**Choice of pressure for a target minimum optical phonon frequency in ZnCu2PbSe4 (I-4)**

At what pressure does ZnCu2PbSe4 (I-4) have a minimum optical phonon frequency of 56 cm⁻¹, to within 1 cm⁻¹? I find out with calculations in the unnamed code, using r2SCAN. Only the settings 0, 2, 4 and 6 GPa are open to calculation.

The run at 0 GPa comes first and gives 58 cm⁻¹. The first run used a setting at one end of the available range, and its result was too high. Only the settings on one side of it are left, so I run 4 GPa next. It gives 52 cm⁻¹. From the last two runs, a straight line points to about 1.3 GPa. At 2 GPa, the nearest available setting, the result is 55 cm⁻¹. This is within the tolerance, so I stop here.